CaNiO2 (P4/mmm): the pressure required for a prescribed mean nearest-neighbour distance

The aim was to find the pressure that brings the mean nearest-neighbour distance of CaNiO2 (P4/mmm) to 1.996 Å, within a tolerance of 0.003 Å, on the basis of PBEsol calculations carried out in VASP. Runs can be carried out only at 0, 4, 8 and 12 GPa, with no intermediate settings.

The first run, at 0 GPa, gives 2.017 Å.

It is known that pressure usually brings the atoms closer together. As the value reached so far is too high, the search moves to the side this points to, where 4 GPa gives 2.002 Å.

The value approaches the target but does not yet reach it. Going further, to 12 GPa, gives 1.978 Å.

The target thus lies between the results at 4 GPa and 12 GPa, so the next run was made at 8 GPa, between the two, giving 1.989 Å.

Between the neighbouring settings 4 GPa and 8 GPa, the result passes through the target of 1.996 Å, yet neither of them lies within the tolerance. The setting 4 GPa comes closest, giving 2.002 Å, and a straight line between the two results reaches the target at about 5.8 GPa.